## Matching a target elastic constant C44 within a set of crystals of space group P-43m

Out of 10 crystals of space group P-43m, which one has an elastic constant C44 of 24.00 GPa, to within 3.00 GPa? I calculated the candidates one by one with PET-OMat-S in UPET 0.3.1.

For each candidate we already have the formation energy from earlier calculations:

```
candidate  formation energy (eV/atom)
GeC7                           0.6901
Mg4MnN4                       -0.1432
Si7C                           0.1606
AlIn3P4                       -0.3246
In4AsP3                       -0.2276
Si3Ge5                         0.0220
MgZn3Te4                      -0.5661
Mg3Cu3P4                      -0.1918
Ge5C3                          0.5727
Al4SbAs3                      -0.3722
```

Earlier results show that, for crystals of space group P-43m, those with a higher formation energy mostly have a higher elastic constant C44. The choice of candidates follows this.

1. First up is Si7C, and its elastic constant C44 is 79.59 GPa.
2. The value is above the target. A crystal with a lower formation energy is needed, so I took Mg3Cu3P4 (formation energy of -0.1918 eV/atom), and it gives 23.16 GPa.

That is within tolerance, so this crystal is the answer to the search.